Our target is a volume per atom of 21.10 Å³ for MoSn2S6 (C2/m), within 0.05 Å³. We vary the biaxial strain in the (001) plane and calculate each setting with rev-vdW-DF2 in VASP. Here the calculation accepts only a few settings, namely -3.6, -2.4, -1.2 and 0 %.

We start with 0 % and obtain 21.52 Å³. The last value is too high, and stretching a crystal usually gives it more volume. So we step to -1.2 %, where the calculation returns 21.13 Å³. The result matches 21.10 Å³ within the tolerance, which ends the search.